At which biaxial strain in the (001) plane does the density of Si3Ge4Sn (Pmm2) come to 4.41 g/cm³, within 0.01 g/cm³? We answer this with PET-OMat-S runs in UPET 0.3.1. The only settings we can calculate are -4.5, -3, -1.5 and 0 %.

We start at 0 % and get 4.33 g/cm³. So far the value is too low, and stretching a crystal usually lowers its density. This points to -1.5 % as the next setting. It gives 4.41 g/cm³. That is within the tolerance. The search takes two runs in total.